Search over biaxial strain in the (001) plane for a set volume per atom in K2WO4 (C2/m)

Calculations with PBEsol, run in VASP 6.6.1, are used to find the biaxial strain in the (001) plane at which K2WO4 (C2/m) has a volume per atom of 18.255 Å³ to within 0.030 Å³. No settings other than -0.8, 0, +0.8 and +1.6 % are available for calculation.

First run: 18.456 Å³ at +0.8 %.
The value so far is too high. Since stretching a crystal usually gives it more volume, the next setting is 0 %, which gives 18.235 Å³.
That meets the target of 18.255 Å³ within the tolerance, and the search stops after two runs.